We want the shear strain between [001] and [110] at which HfC (rock salt) has a maximum zone-centre phonon frequency without LO shift of 465.7 cm⁻¹. A tolerance of 0.7 cm⁻¹ is allowed. The runs use PBEsol in the unnamed code. Only 0, +1.5, +3 and +4.5 % can be used as settings.

We start at 0 %. The result is 451.8 cm⁻¹. As the first run was made at an end of the range and fell short, there is just one direction left to explore. Trying +3 % gives 461.4 cm⁻¹. The last two runs define a straight line. It meets the target at roughly +4.3 %. At +4.5 %, the nearest setting, we get 466.1 cm⁻¹. Close enough. The search stops after three runs.

All runs so far are collected in the table below, in order.

```
strain (%)  max. phonon at Γ, no LO shift (cm⁻¹)
0                                          451.8
3                                          461.4
4.5                                        466.1
```